# Finding a crystal with a given density among crystals that contain bromine

This search covers 12 crystals that contain bromine. The target density is 2.5 g/cm³, with a tolerance of 0.2 g/cm³. One candidate at a time is calculated with PBE+D3(BJ), using CP2K 2026.2. We know the mean atomic mass of each candidate in advance. The table shows these values.

```
candidate          structure  mean atomic mass (u)
K3BrO                  Pm-3m                  42.6
BaBiSe2Br               I4mm                 116.8
CsPbBr2Cl             P4/mmm                 107.1
Bi4AsBrO4               C2/m                 105.5
BaBrF                 P4/nmm                  78.7
Cs2TlBiBr6             Fm-3m                 115.9
AuBr                I4_1/amd                 138.4
Mg2SnBr6                C2/m                  71.9
CsPbBr3     cubic perovskite                 116.0
Ca4GeBr4               P-43m                  61.4
CsRbBr2               P4/mmm                  94.5
Cs2InAgBr6             Fm-3m                  96.8
```

For crystals that contain bromine, earlier results link mean atomic mass and density. When the mean atomic mass is higher, the density is mostly higher as well. This guides the search.

We start with BaBiSe2Br. The calculation gives 5.5 g/cm³. The value lies above the target. So the next candidate should have a lower mean atomic mass. We take Mg2SnBr6, whose mean atomic mass is 71.9 u. The result is 4.1 g/cm³. The result is too high. The search moves to a lower mean atomic mass. The next candidate is K3BrO, at 42.6 u. It yields 2.5 g/cm³. This is within the tolerance of the target. This crystal is the one we were looking for.